Which crystal fits? A target minimum direct gap among crystals that contain zinc

We search 13 crystals that contain zinc for a minimum direct gap of 1.689 eV, within 0.060 eV. Each candidate needs its own calculation. These use optB88-vdW in CP2K. These calculations start from structures relaxed with r2SCAN. The table below lists the candidates with their known mean atomic mass.

```
candidate    structure  mean atomic mass (u)
Zn4CdTe4Se         R3m                 96.33
ZrZnCu2Se4       I-42m                 74.95
V2ZnO6            C2/m                 29.25
CdZnS2            P3m1                 60.48
Zn2Cd3Se2S3         Cm                 72.21
ZnS                R3m                 48.72
ZnCd4Te5           R3m                115.30
ZnTe               R3m                 96.49
ZnSe               R3m                 72.18
ZnCdTe2           P3m1                108.25
HfZnCu2Se4       I-42m                 85.86
MgZn2O3           P3m1                 33.84
Zn3SeS2           Imm2                 56.54
```

For crystals that contain zinc, earlier results link two properties. A higher mean atomic mass mostly comes with a smaller minimum direct gap. We pick candidates with this in mind. The first calculation is for ZnS. It gives 2.093 eV. The result is above the target. The next candidate should have a higher mean atomic mass. We take ZnSe, whose mean atomic mass is 72.18 u. It gives 1.224 eV. A straight line through the last two results puts the target at a mean atomic mass of about 59.63 u. Of the remaining candidates, CdZnS2 comes nearest, with 60.48 u. It gives 1.208 eV. The result for CdZnS2 moved away from the target. This goes against the rule of thumb. So the mean atomic mass is not all that counts. We continue the search. We are below the target. Next is Zn3SeS2, with a lower mean atomic mass of 56.54 u. Its result is 1.652 eV. This is the crystal we were looking for. The search stops here.